We ask at which share of Al replaced by Sb the distance to the site's neighbours of AlRu (CsCl type) reaches 2.613 Å, within 0.002 Å. We answer this with r2SCAN+SOC calculations in the unnamed plane-wave code. Calculations are available only at 0, 6.25, 12.5 and 25 %.

The first run, at 12.5 %, gives 2.628 Å. The result lies above the target. A second run at 0 % is needed to find the direction. It yields 2.583 Å. A linear estimate places the target near 8.3 %. The closest available setting is 6.25 %. The run gives 2.612 Å. This agrees with the target within the tolerance, and the search ends.

A complete list of runs, in order of execution, follows.

\begin{tabular}{lr}
\hline
share replaced (\%) & mean distance to neighbours (Å) \\
\hline
12.5 & 2.628 \\
0 & 2.583 \\
6.25 & 2.612 \\
\hline
\end{tabular}